## Finding the pressure that gives YScAlN3 (Imm2) a target lattice parameter c

We look for the pressure that brings the lattice parameter c of YScAlN3 (Imm2) to 9.4136 Å, with a tolerance of 0.0080 Å. Each run uses PBE in CP2K. For this task, you pick your runs from 0, 4, 8 and 12 GPa and from nothing else.

At 0 GPa, the first calculation yields 9.5321 Å. The current value is too high. From physics we know that pressure usually shortens the lattice parameters, so 4 GPa is the sensible next choice. It yields 9.4719 Å.

A straight line through the last two runs reaches the target at about 7.9 GPa. The nearest available setting is 8 GPa, which gives 9.4166 Å. The value is within the tolerance, and the search ends after three runs.